Calculations with r2SCAN in the unnamed plane-wave code were run one candidate at a time to find which of 13 crystals that contain tantalum gives a formation energy of -2.46 eV/atom within 0.10 eV/atom. The mean nearest-neighbour distance of each candidate was already known from earlier calculations and is listed below.

```
candidate    structure  mean nearest-neighbour distance (Å)
TaWO4          P-42_1m                               1.9910
Ta5CoMo4        P4/mmm                               2.7504
Ti3Ta3SiGe2      P-62m                               2.5879
TaAl         CsCl type                               2.7770
Hf3Ta5C8          R-3m                               2.2500
Ta2Si        CdI2 type                               2.5454
ScTaO4            Cmmm                               1.9963
Ta8Cr           I4/mmm                               2.7764
TaNbTe5Se3          P1                               2.7636
LuMg2TaO6       P4/mmm                               2.1084
Ta2N             P-31m                               2.1462
Ta2Al3Cu          R-3m                               2.6122
TaB2            P6/mmm                               1.9999
```

Previous results for crystals that contain tantalum had shown that a larger mean nearest-neighbour distance was mostly accompanied by a higher formation energy, and the next pick was based on this.

Run one was done for Hf3Ta5C8 and gave -0.93 eV/atom. With the result too high, the search moved to a smaller mean nearest-neighbour distance: TaWO4 (1.9910 Å), which gave -2.43 eV/atom. The result met the target of -2.46 eV/atom within the tolerance, so this was the crystal being sought.